# Finding the biaxial strain in the (0001) plane that gives CaHfAs2 (R-3m) a chosen density

At which biaxial strain in the (0001) plane does the density of CaHfAs2 (R-3m) reach 6.746 g/cm³, to within 0.008 g/cm³? Calculations with rev-vdW-DF2 in CP2K are used to find out. A run may be requested at -1, -0.5, 0, +0.5 and +1 %, but not at any other setting.

The first run, at 0 %, gives 6.708 g/cm³. The current value is too low. It is known that stretching a crystal usually lowers its density, so the appropriate next step is -0.5 %, for which the value is 6.748 g/cm³.

Since this is close enough to 6.746 g/cm³, the search ends at this point. If we interpolate between the runs, the value of exactly 6.746 g/cm³ corresponds to about -0.475 %.